For In3AsP2 (I-4m2), the biaxial strain in the (100) plane giving a density of 4.898 g/cm³ within 0.010 g/cm³ is located with r2SCAN calculations in the unnamed plane-wave code. Results can be obtained at -1.6, -0.8, 0, +0.8 and +1.6 % and at no intermediate or additional settings.

At +0.8 %, a value of 4.947 g/cm³ is obtained. It is known that stretching a crystal usually lowers its density. With the current value too high, +1.6 % was therefore chosen next, and 4.894 g/cm³ was obtained. With this, 4.898 g/cm³ is matched within the tolerance after two runs, and the search is closed.